**Picking out one of the crystals of space group P4mm with a given mean nearest-neighbour distance**

We have 12 crystals of space group P4mm and want the one whose mean nearest-neighbour distance is 2.265 Å, within 0.030 Å. Each candidate gets its own r2SCAN calculation in VASP 6.6.1, one after another. The table below gives the mean atomic mass, which we already have for each candidate.

| candidate | mean atomic mass (u) |
|---|---|
| Nb3Mo3C4 | 61 |
| Ru4GeB | 81 |
| CaTiPb2O6 | 60 |
| Ti5Al10Ru | 38 |
| Al2NiCuRu2 | 63 |
| CoRuSiGe | 65 |
| TiNb2NiCu6 | 67 |
| HgSn2Pb2Te5 | 149 |
| ScAl2InN4 | 34 |
| SnPbO3 | 75 |
| ZrTiGe2O6 | 38 |
| Ta2Mo2Si7Ge | 69 |

Among earlier results for crystals of space group P4mm, those with a higher mean atomic mass mostly have a larger mean nearest-neighbour distance, so that is what guides the choice here.

First up is CaTiPb2O6, which gives 2.071 Å. The value is too low. The next choice is therefore SnPbO3, which has a higher mean atomic mass of 75 u, and its result is 2.133 Å. We're below the target, so we pick Ru4GeB, whose mean atomic mass of 81 u is higher. That gives 2.265 Å. This is the one we wanted, and the search ends after three runs.